One of 8 films with (110) faces is wanted whose electron affinity is 4.58 eV within 0.05 eV. The electron affinity comes from PBEsol runs in VASP, one crystal per run.

The band gap of each candidate is known from earlier calculations:

```
candidate     crystal structure                    film  band gap (eV)
GeSe2(110)                I-42d                   8.1 Å          1.453
InP(110)            zinc blende                  16.6 Å          0.966
CdZnS2(110)               I-42d                   7.9 Å          1.998
SnS(110)              rock salt                  12.2 Å          0.536
TlCuSe2(110)              I-42d                   8.3 Å          0.195
Na2BrCl(110)             P4/mmm                  14.4 Å          4.563
SrZnTe2(110)                  –  9 Å, Zn at the surface          0.179
MgZnO2(110)              P4/mmm                   4.2 Å          1.230
```

The band gap serves as a guide here, since earlier results for films with (110) faces show that a larger band gap mostly comes with a smaller electron affinity.

First run: CdZnS2(110), giving 4.03 eV.

The result is below the target. We move to a smaller band gap and take GeSe2(110) (1.453 eV), which gives 4.58 eV.

This is the crystal that was looked for. Total: two runs.